**Picking one of the crystals that contain sulfur by its transverse speed of sound**

Which of 10 crystals that contain sulfur has a transverse speed of sound of 1.9 km/s, within 0.1 km/s? We calculate the transverse speed of sound with HSE06 in the unnamed code, one candidate at a time. The mean atomic mass is already known for every candidate. Here it is:

```
candidate	structure	mean atomic mass (u)
BeCu3S4	P-43m	41.0
CdPb5S6	C2/m	111.7
Ga4Cu2P2SeS3	C2	53.6
MgCdS2	P-4m2	50.2
NaCdAgSiS4	I-4	49.9
La4TeSO4	Cmmm	77.9
CdCuAgSiS4	I-4	55.0
ZnGaCuS3	Cm	49.1
GaCdCuS3	Cm	57.0
Cd3PbS4	Pm-3m	84.1
```

Earlier results give us a rule of thumb for crystals that contain sulfur. When the mean atomic mass is higher, the transverse speed of sound is mostly lower. This guides which candidate we try.

Our first calculation is for ZnGaCuS3. It gives 2.9 km/s. We are above the target. So we look for a higher mean atomic mass. CdPb5S6, at 111.7 u, gives 1.9 km/s. It meets the target within the tolerance. We have found our crystal.